Problem: determine the biaxial strain in the (0001) plane that gives HfTi3NbN5 (R3m) a volume per atom of 10.213 Å³ ± 0.010 Å³. Method: PBE, as run in VASP 6.6.1. The setting can take only the values -1, -0.5, 0, +0.5 and +1 %, and each run uses one of these.

At +0.5 %, the starting point, the result is 10.339 Å³. So far the value is too high. It is known that stretching a crystal usually gives it more volume. The search therefore moves to 0 %, with the result 10.277 Å³.

A straight line through the last two runs reaches the target at about −0.52 %. The nearest available setting is −0.5 %, which gives 10.217 Å³. Since this value is within the tolerance, no further run is needed. In total, the search took three runs.